### Which pressure brings ScAl3 (Cu3Au type) to the wanted change in volume per atom?

We calculate the change in volume per atom of ScAl3 (Cu3Au type) with PBEsol in SIESTA 5.4.2 at several values of the pressure, and stop when it reaches −11.158 % within 0.700 %. We restrict the search to 5, 10, 15 and 20 GPa, since the setup allows runs at these settings only.

We start at 5 GPa and get −5.017 %. At the outermost setting the first run gives a value that is too high. The remaining candidates all lie on one side, and the next run, with 10 GPa, gives −9.009 %. A linear estimate from the last two runs puts the target near 12.7 GPa. We run the nearest available setting, 15 GPa, and get −12.322 %. The search ends without a match. Settings 10 GPa and 15 GPa are neighbours and enclose −11.158 %, yet both miss the tolerance. Of the two, 15 GPa gives the closer value, −12.322 %, and a linear estimate places the target near 13.2 GPa.